# Which biaxial strain in the (010) plane gives NiPt3Si2Ge2 (Pm) the wanted density

The density of NiPt3Si2Ge2 (Pm) was to be brought to 11.419 g/cm³, within 0.010 g/cm³, by choosing the biaxial strain in the (010) plane. Each run used PBE in VASP 6.6.1. Runs were possible only at -0.8, 0, +0.8 and +1.6 %.

At -0.8 %, the first run gave 11.487 g/cm³.
It is known that stretching a crystal usually lowers its density. Because the current value was too high, +0.8 % was chosen next. It gave 11.345 g/cm³.
A straight line through the two latest runs gave about -0.03 % for the target, so the next run was at 0 %, the closest available. It gave 11.416 g/cm³.
That met the target of 11.419 g/cm³ within the tolerance, which closed the search.